## Protocol: the pressure needed for a target lattice parameter a of YVSe2O2 (P-4m2)

At which pressure does the lattice parameter a of YVSe2O2 (P-4m2) come to 3.611 Å, within 0.005 Å? I settle this with PBE calculations in GPAW. I can run the calculations only at the following settings: 0, 1.5, 3 and 6 GPa.

My first calculation is at 3 GPa, with a result of 3.599 Å.
So far the value is too low. It is known that pressure usually shortens the lattice parameters. I therefore choose 0 GPa as the next setting and obtain 3.659 Å.
The target lies between the results at 0 GPa and 3 GPa, so I run at 1.5 GPa, which lies between them. It gives 3.626 Å.
I stop here with no setting inside the tolerance. The results for the adjacent settings 1.5 GPa and 3 GPa lie on either side of 3.611 Å. Of these, 3 GPa comes closer, at 3.599 Å. Interpolating linearly between them, I would expect the target at about 2.3 GPa.